In this section I look among 11 crystals that contain titanium for one whose density is 5.1 g/cm³, to within 0.2 g/cm³. Each candidate was calculated in turn with HSE06, using the unnamed plane-wave code. For each candidate the mean atomic mass is already known. It is listed in the following table.

| candidate | mean atomic mass (u) |
|---|---|
| Ti3Al2W (P4/mmm) | 64 |
| Ti2GaMo (P4/mmm) | 65 |
| Ti3VC4 (I4/mmm) | 30 |
| TiB (Cmcm) | 29 |
| TiCu4Pt (F-43m) | 83 |
| TiO2 (Pbcn) | 27 |
| Ti2WSi2 (P4/mbm) | 67 |
| HfTiTe2 (P-62m) | 120 |
| Ti3NO2 (P-3m1) | 32 |
| HfTi2N (Cmmm) | 72 |
| Ti2V (Cmcm) | 49 |

Among crystals that contain titanium, a higher mean atomic mass has mostly gone together with a higher density in earlier results, and I let this guide my choice.

For HfTiTe2, the first candidate, I obtain 9.0 g/cm³.

Too high. The next choice is therefore Ti3Al2W, with a lower mean atomic mass of 64 u. Its result is 6.6 g/cm³.

From the last two results, a linear estimate gives a mean atomic mass of about 29 u for the target. The candidate left with the closest mean atomic mass is TiB (29 u), and it gives 4.7 g/cm³.

The straight line through the previous two points meets the target at a mean atomic mass near 36 u. I chose Ti3NO2, at 32 u, as the nearest remaining candidate and found 5.5 g/cm³.

The result is above the target. Moving to a lower mean atomic mass, I took Ti3VC4, at 30 u, which gives 5.2 g/cm³.

I stop here, since this crystal meets the target of 5.1 g/cm³.